**Finding the biaxial strain in the (0001) plane that gives SiGe (wurtzite) a chosen density**

Runs with r2SCAN in GPAW are used to find the biaxial strain in the (0001) plane that brings the density of SiGe (wurtzite) to 3.667 g/cm³, within 0.010 g/cm³. The choice is limited to 0, +1.2, +2.4 and +3.6 %, since runs are possible only there.

The search starts at 0 %, which gives 3.899 g/cm³.

So far the result is too high, and stretching a crystal usually lowers its density. The search therefore continues with +2.4 %, giving 3.740 g/cm³.

A straight line through the last two runs reaches the target at about +3.5 %. The nearest available setting, +3.6 %, gives 3.662 g/cm³.

The search therefore ends, since the result is within the tolerance.